Among 9 crystals of space group I-4m2, one with a minimum direct gap of 2.23 eV, within 0.10 eV, is to be found. Candidates are calculated one at a time with GLLB-SC in GPAW. The crystal structures had been relaxed with a different method, r2SCAN, before these calculations. For guidance, the already known mean atomic mass of every candidate is tabulated below.

```
candidate,mean atomic mass (u)
AlGa2As3,65.20
Al2InSb3,89.01
Al2BSb3,71.68
MgScS2I,52.06
Al2GaSb3,81.49
Al2GaAs3,58.08
Al2GaP3,36.10
AlIn2As3,80.23
ScTaO4,48.32
```

Previous results for crystals of space group I-4m2 indicate that a higher mean atomic mass mostly comes with a smaller minimum direct gap. Candidates were chosen with this in mind. The search starts with AlIn2As3, for which a minimum direct gap of 0.91 eV is obtained. Since the last value falls short of the target, a candidate with a lower mean atomic mass is chosen. AlGa2As3 (65.20 u) gives 1.60 eV. From a straight line through the two latest results, a mean atomic mass of about 51.48 u is expected to meet the target. MgScS2I, with 52.06 u, is nearest among the remaining ones. Result: 4.19 eV. A straight line through the last two points meets the target at a mean atomic mass of about 62.00 u. Al2GaAs3 is taken as nearest, at 58.08 u, and gives 2.20 eV. This crystal is the one sought, and the search ends.